# On the share of In replaced by Ga required for a chosen density in InSe (R3m)

This study identifies, by calculation, the share of In replaced by Ga required for the density of InSe (R3m) to equal 5.32 g/cm³ within 0.02 g/cm³. All runs use PET-OMat-S+D3(BJ) as implemented in UPET. Runs are available exclusively at 0, 25, 50, 75 and 100 %, and no intermediate settings were examined.

The search begins at 75 %, where the value is 5.18 g/cm³. The value is too low. Since one run alone does not show which way to proceed, a further run is made at 100 %, which yields 5.04 g/cm³. A straight line through the last two runs reaches the target at approximately 50 %. The nearest available setting, 50 %, gives 5.31 g/cm³. The target is reproduced within the tolerance, and the search terminates at this point.